The aim is to find the biaxial strain in the (0001) plane at which Ba2BiSbO6 (R-3) attains a minimum direct gap of 4.496 eV (tolerance 0.004 eV). Calculations with G0W0@HSE06 in VASP are used to answer this. All calculations start from geometries previously relaxed with HSE06. Calculations are available only at the following settings: -1, -0.5, 0, +0.5 and +1 %.

At 0 %, the initial calculation yields 4.556 eV.

This is too high. As a single run does not show which direction to take, a second run is made at -1 %. It gives 4.582 eV.

The value moved further from the target, so the other side is tried: at +0.5 %, the value is 4.527 eV.

A linear estimate from the last two results places the target near +1.35 %. At +1 %, the closest setting available, the value is 4.495 eV.

The value is sufficiently close to the target of 4.496 eV, and the search is complete after four runs.

The table below lists all runs described above, in the order in which they were carried out.

| strain (%) | minimum direct gap (eV) |
|---|---|
| 0 | 4.556 |
| -1 | 4.582 |
| 0.5 | 4.527 |
| 1 | 4.495 |